The strain along [100] under uniaxial stress at which the density of TaWMoP3 (Amm2) reaches 10.26 g/cm³, within 0.01 g/cm³, was determined from PET-MAD-S 1.6 calculations performed with UPET 0.3.1. No runs are possible at settings other than -1.2, 0, +1.2 and +2.4 %.

The first calculation, performed at −1.2 %, yielded 10.34 g/cm³. The value obtained so far was too high. Since stretching a crystal usually lowers its density, the search moved to 0 %, which gave 10.30 g/cm³. A straight line through the last two runs reaches the target at about +1.2 %. The nearest available setting, +1.2 %, gave 10.26 g/cm³. This is within the tolerance, and the search was therefore ended.

The following table collects every run described in this section, in the sequence in which it was carried out.

| strain (%) | density (g/cm³) |
|---|---|
| −1.2 | 10.34 |
| 0 | 10.30 |
| 1.2 | 10.26 |